For NbCl3O (P-42_1m), the strain along [100] under uniaxial stress giving a volume per atom of 23.15 Å³ within 0.02 Å³ is located with r2SCAN+D3(BJ) calculations in VASP. Calculations can be carried out only at 0, +1.2, +2.4 and +3.6 %.

Starting at +3.6 %, the result is 23.30 Å³. It is known that stretching a crystal usually gives it more volume. With the current value too high, +2.4 % was therefore chosen next, and 23.15 Å³ was obtained. This is within the tolerance, and the search ends.